The aim is to establish the biaxial strain in the (10-10) plane for which the volume per atom of Si5Ge2SnC4 (P3m1) lies within 0.05 Å³ of 15.33 Å³. To this end, runs at several settings were made with PBE in CP2K. Only the settings -1.5, 0, +1.5 and +3 % are accessible to calculation.

The first run, at 0 %, gives 14.70 Å³.

At this stage the result is too low. It is known that stretching a crystal usually gives it more volume, and the search therefore moves to +3 %, where the value is 15.30 Å³. This result agrees with the target of 15.33 Å³ within the tolerance, and the search ends after two runs.